Using rVV10 in the unnamed plane-wave code, we calculate the electron affinity of 14 sheets that contain germanium one at a time until one reaches 4.1 eV, within 0.1 eV. Each candidate has already had its band gap calculated, and these earlier results are summarised below.

```json
[
  {"candidate": "GeSnSb4Se8", "form": "single layer", "band gap (eV)": 0.4},
  {"candidate": "Ge3SnI8", "form": "3 layers", "band gap (eV)": 1.7},
  {"candidate": "GeSnF4", "form": "2 layers", "band gap (eV)": 3.8},
  {"candidate": "GeSnBi4Te8", "form": "2 layers", "band gap (eV)": 0.6},
  {"candidate": "Ge2BrN", "form": "single layer", "band gap (eV)": 1.1},
  {"candidate": "InGeTe3", "form": "2 layers", "band gap (eV)": 0.5},
  {"candidate": "Cr2SiGeTe6", "form": "2 layers", "band gap (eV)": 0.4},
  {"candidate": "GePbI2Br2", "form": "single layer", "band gap (eV)": 2.0},
  {"candidate": "GeBiTe3", "form": "3 layers", "band gap (eV)": 0.3},
  {"candidate": "TiGeO3", "form": "2 layers", "band gap (eV)": 1.6},
  {"candidate": "Ge3As2P", "form": "single layer", "band gap (eV)": 1.4},
  {"candidate": "GeSbTe3", "form": "single layer", "band gap (eV)": 0.6},
  {"candidate": "PtGeSe2S2", "form": "2 layers", "band gap (eV)": 0.9},
  {"candidate": "HfTiGe2Te8", "form": "2 layers", "band gap (eV)": 0.4}
]
```

Earlier results for sheets that contain germanium show that those with a larger band gap mostly have a smaller electron affinity, and we use this to guide the choice of the next candidate.

1. Ge2BrN is calculated first, and its electron affinity is 4.5 eV.
2. The value is too high. A larger band gap should help, so we take Ge3SnI8, whose band gap is 1.7 eV, and obtain 4.1 eV.

Ge3SnI8 meets the target of 4.1 eV with 4.1 eV, after two runs.